A search over biaxial strain in the (10-10) plane for a target in-plane stress of VIr6Re (P-6m2)

We determine the biaxial strain in the (10-10) plane for which the in-plane stress of VIr6Re (P-6m2) equals -5.260 GPa within 1.000 GPa, and we do so by running PET-OMat-S calculations in UPET. For this question, the available settings are -1.5, -0.75, +0.75 and +1.5 %, and we cannot compute any values in between.

The search starts at -1.5 %, where the result is -11.948 GPa. So far the result is too low. We know that more stretching needs more tensile stress. This points to -0.75 %, which yields -5.867 GPa. The result falls within the tolerance, so no further run is needed.